This brief records a search among 12 crystals of space group Pm-3m for a longitudinal speed of sound of 7.6 km/s (tolerance 0.2 km/s). Each candidate is calculated in turn with SIESTA at the LDA level. Previous calculations give the following mean nearest-neighbour distances for the candidates.

\begin{tabular}{lr}
\hline
candidate & mean nearest-neighbour distance (Å) \\
\hline
CaSn3Te4 & 3.1381 \\
Mg8Si3Ge & 2.7300 \\
Pb4TeSe3 & 3.0885 \\
Zr3HfN4 & 2.2611 \\
BaSr3Cl8 & 2.9752 \\
Cd4S3O & 2.5968 \\
Na4H3Cl & 2.5345 \\
Ge & 2.6731 \\
Ca3SnTe4 & 3.1313 \\
Sc3InN4 & 2.2465 \\
HfTi3N4 & 2.1364 \\
Hf3TaC4 & 2.2620 \\
\hline
\end{tabular}

For crystals of space group Pm-3m, previous results indicate that the longitudinal speed of sound is mostly lower where the mean nearest-neighbour distance is larger. The choice of candidates is guided accordingly.

1. The first result, for Cd4S3O, is 4.9 km/s.
2. Since the value falls short of the target, the next candidate has a smaller mean nearest-neighbour distance. This is HfTi3N4 (2.1364 Å), which yields 8.4 km/s.
3. On a linear estimate from the last two results, a mean nearest-neighbour distance of roughly 2.2416 Å is required. The nearest remaining candidate is Sc3InN4, at 2.2465 Å, which yields 8.6 km/s.
4. For Sc3InN4, the result departs from the target despite the trend, which indicates that factors other than mean nearest-neighbour distance play a part. The search goes on. Since the value exceeds the target, the next candidate has a larger mean nearest-neighbour distance. This is Na4H3Cl (2.5345 Å), which yields 5.7 km/s.
5. Drawing a straight line through the last two points gives a mean nearest-neighbour distance of approximately 2.3458 Å. Among the candidates not yet calculated, Hf3TaC4 (2.2620 Å) is nearest, and it gives 6.5 km/s.
6. Being too low, the last result points to a smaller mean nearest-neighbour distance. Zr3HfN4, with 2.2611 Å, is calculated next and gives 7.5 km/s.

This crystal therefore meets the requirement, and the search concludes after six runs.